Suppose we want a crystal with an effective hole mass of 0.414 mₑ, give or take 0.050 mₑ, among 9 crystals of space group Imm2. We calculate the effective hole mass of the candidates one by one with PBEsol, using VASP. Before starting, it helps to look at the minimum direct gap of the candidates, which earlier calculations have already provided.

```
candidate     minimum direct gap (eV)
Zr2Pb4Sb2O13                     2.07
SrSn6N8                          1.63
YAlGaN3                          1.52
Cd2PbTe2Se                       1.04
AlGaBP3                          0.69
AlGa2P2N                         0.35
Al2GaSb2P                        0.49
CaSi6N8                          3.48
Al3Ga2As3P2                      1.28
```

Earlier results for crystals of space group Imm2 show that those with a larger minimum direct gap mostly have a larger effective hole mass. We used this to guide our choice of candidates. First we calculate Al3Ga2As3P2, which gives 0.220 mₑ. This is too low, so we next take a crystal with a larger minimum direct gap: YAlGaN3, whose minimum direct gap is 1.52 eV. It gives 0.436 mₑ. This crystal fulfils the target of 0.414 mₑ. It is the one we were looking for, found after two runs.